### Finding the right biaxial strain in the (001) plane for a chosen volume per atom in W2MoO9 (Cmmm)

For W2MoO9 (Cmmm), the aim is a volume per atom of 14.17 Å³, within 0.06 Å³. The question is what biaxial strain in the (001) plane gets there, and PBEsol calculations in VASP answer it. Not every setting is open to calculation. Runs can be carried out at -4.5, -3, -1.5 and 0 % only.

A first calculation is made at 0 %. It returns 15.02 Å³. It is well established that stretching a crystal usually gives it more volume. Given that the current value is too high, -1.5 % is the natural next choice, and it yields 14.60 Å³.

A linear estimate puts the target at about -3.0 %. With -3 % as the closest available setting, the calculation returns 14.18 Å³. This lands close enough to the target of 14.17 Å³, and the search stops there.